### Biaxial strain in the (001) plane needed for a chosen density in ZrHfTi2Mo2N6 (Pm)

The density of ZrHfTi2Mo2N6 (Pm) should come to 8.162 g/cm³, within 0.020 g/cm³. I search over the biaxial strain in the (001) plane, with PBE in VASP 6.6.1. Runs are possible at -2, -1, 0, +1 and +2 % only.

I begin with 0 % and get 8.340 g/cm³. I need to correct a value that is too high. Given that stretching a crystal usually lowers its density, the setting to try is +2 %. It yields 8.153 g/cm³. That is within the tolerance, so I stop here. If interpolated between runs, 8.162 g/cm³ falls at about +1.90 %.